The aim of this search is to find the biaxial strain in the (001) plane at which the volume per atom of Fe2Si5 (P4/mmm) reaches 13.50 Å³, within 0.06 Å³. Each setting is checked by a calculation with PET-OMAD-S in UPET 0.3.1. Calculations are limited to a fixed set of settings, namely -3, -1.5, 0, +1.5 and +3 %.

At 0 %, the starting point, the result is 12.86 Å³. The latest result is too low. The next setting is taken from the side indicated by the fact that stretching a crystal usually gives it more volume, so the search proceeds to +1.5 %, where the value is 13.18 Å³. From the last two points, a linear estimate places the target at roughly +3.0 %. The run at +3 %, the closest setting on offer, returns 13.49 Å³. This meets the target within the allowed tolerance, and the search ends with three runs in total.